**Determination of the pressure at which KGeAsCl2 (P-6m2) attains a given volume per atom**

The volume per atom of KGeAsCl2 (P-6m2) is to be brought to 26.550 Å³, with a tolerance of 0.200 Å³, by varying the pressure. All values are obtained from PBE calculations in CP2K 2026.2. The settings at which a calculation may be performed are restricted to 0, 1.5, 3 and 4.5 GPa.

The search is begun at 3 GPa, where 27.506 Å³ is found. The next setting is fixed by the observation that pressure lowers the volume per atom. As the present value is too high, the run is made at 4.5 GPa. It gives 26.528 Å³.

The required value, 26.550 Å³, is reproduced within the tolerance, and the search is concluded. From interpolation between the runs, the setting for exactly 26.550 Å³ is estimated to be about 4.47 GPa.